Using VASP 6.6.1 with SCAN, we search for the biaxial strain in the (001) plane at which the minimum direct gap of Ba2TiSnO6 (P4/mmm) comes to 3.14 eV within 0.01 eV. Runs can be carried out at 0, +0.8, +1.6 and +2.4 % but not in between or beyond these settings.

The first run, at 0 %, gives 3.21 eV. Next came +0.8 %, which gave 3.17 eV. It was chosen because the first run, made at the outermost setting, had produced a value that was too high, leaving only the settings on one side. A linear estimate through the two most recent results points to about +1.40 %. At +1.6 %, the nearest setting available, we get 3.14 eV. The result falls within the tolerance, which completes the search in three runs.

The runs discussed so far are gathered below, listed in the sequence in which they were done.

| strain (%) | minimum direct gap (eV) |
|---|---|
| 0 | 3.21 |
| 0.8 | 3.17 |
| 1.6 | 3.14 |